### The minimum optical phonon frequency of crystals of two elements: a search for a set value

Which of 14 crystals of two elements has a minimum optical phonon frequency of 50.19 cm⁻¹, within 4.00 cm⁻¹? We calculate the minimum optical phonon frequency for one candidate at a time, with PBE+D3(BJ) in VASP. We already have the volume per atom for all candidates from earlier calculations. They are listed below.

```
candidate             volume per atom (Å³)
Se2S (C2)                            23.89
AsI3 (R-3)                           36.20
GaS (P-6m2)                          21.39
In2Cu (I4/mmm)                       19.88
BeCl2 (CdI2 type)                    17.31
V2O5 (Pmmn)                          12.86
AlSb (wurtzite)                      29.16
Mg2Si (antifluorite)                 20.53
GaTe (P6_3/mmc)                      29.93
CdI2 (P-3m1)                         35.48
SiTe2 (Ibam)                         31.92
CuSe (P4/nmm)                        18.02
PdTe2 (CdI2 type)                    23.83
CdCl2 (fluorite)                     23.02
```

The volume per atom helps us here. In earlier results for crystals of two elements, crystals with a larger volume per atom mostly had a lower minimum optical phonon frequency. The first candidate is BeCl2. Its minimum optical phonon frequency comes out as 128.25 cm⁻¹. The value is above the target. Next comes Se2S, whose volume per atom is larger at 23.89 Å³. The result is 125.80 cm⁻¹. This is too high. So we pick a crystal with a larger volume per atom: SiTe2, with 31.92 Å³. It gives 51.83 cm⁻¹. So this is the crystal we were looking for.